### Worked example: tuning the density of MgNi4Ge (P-6m2) through the pressure

Using VASP and PBEsol, we search for the pressure at which MgNi4Ge (P-6m2) reaches a density of 8.46 g/cm³ within 0.03 g/cm³. Calculations are available only at the following settings: 0, 5, 10 and 15 GPa.

The first run, at 10 GPa, gives 8.25 g/cm³.

Physics tells us that pressure raises the density. With the current value too low, the search moves to 15 GPa, which gives 8.44 g/cm³.

This is within the tolerance, so the search ends.